Which of 9 crystals of space group P6/mmm has a volume per atom of 15.67 Å³, within 0.90 Å³? To answer this, the volume per atom of one candidate after another is calculated with revPBE in the unnamed code. The mean atomic mass of each candidate is known beforehand and appears in the table below.

```
candidate  mean atomic mass (u)
Co                           59
Sr                           88
Sb                          122
Y                            89
Se                           79
Zn                           65
Si                           28
Be                            9
Mg                           24
```

The search is guided by a trend seen in earlier results for crystals of space group P6/mmm, where a higher mean atomic mass mostly comes with a larger volume per atom.

The first calculation, for Be, yields a volume per atom of 8.26 Å³.

The value is below the target. The next candidate therefore has a higher mean atomic mass: Si, at 28 u, gives 14.95 Å³.

Its result matches the target of 15.67 Å³ within the tolerance, so the search stops after two runs with this crystal.